The goal is an effective hole mass of 0.83 mₑ, within 0.07 mₑ, found among 14 crystals that contain gallium. The effective hole mass of each candidate is calculated in turn with PBE in GPAW 26.7.0. The structures come from an earlier relaxation with PBEsol. For reference, the table below gives the band gap of the candidates, taken from earlier calculations.

\begin{tabular}{lr}
\hline
candidate & band gap (eV) \\
\hline
Al2GaIn2As2P3 (Pm) & 0.71 \\
Ga2O3 (Ia-3) & 2.57 \\
MgZnGa4O8 (F-43m) & 2.94 \\
Ga2InAsP2 (P3m1) & 0.76 \\
AlGaInP3 (Cm) & 1.55 \\
AlGa2SbAs2 (C2) & 0.60 \\
Ga4InAsP4 (I-4) & 1.37 \\
Al3GaIn2P6 (Cm) & 1.41 \\
Ga2In2SbP3 (Fmm2) & 0.41 \\
Al2GaInS6 (R3) & 1.69 \\
Al4GaAs4P (I-4) & 1.46 \\
Li3AlGa2O6 (C2/m) & 4.56 \\
Ga6AsP5 (Cm) & 1.54 \\
Al2Ga2SbAs2P (Cm) & 0.60 \\
\hline
\end{tabular}

For crystals that contain gallium, the band gap and the effective hole mass have mostly risen together in earlier results. So we pick candidates with that in mind.

For AlGa2SbAs2, the first candidate, the calculation gives 0.11 mₑ. The result is too low. We move to Al2GaInS6, whose band gap is larger at 1.69 eV, and get 0.65 mₑ. Since the result is too low, we turn to Ga2O3, which has a larger band gap (2.57 eV). It gives 1.86 mₑ. The search stops here without a match. Going by the results so far and the rule behind the search, the crystal we want should have a band gap between 1.69 eV and 2.57 eV, but none of the untried candidates falls in that range. The closest result was for Al2GaInS6, at 0.65 mₑ.